I need the pressure at which PdO (P4_2/mmc) has a density of 8.495 g/cm³, with a tolerance of 0.030 g/cm³. To find it I ran PBEsol calculations in VASP at several settings. Only the following settings can be run: 0, 5, 10 and 15 GPa.

At 0 GPa the result is 8.271 g/cm³. Status: the value is too low. From physics, pressure raises the density. I therefore ran 5 GPa next, which returned 8.497 g/cm³. 5 GPa meets the target with 8.497 g/cm³, so the search ends after two runs. By interpolation, the setting for exactly 8.495 g/cm³ is close to 4.96 GPa.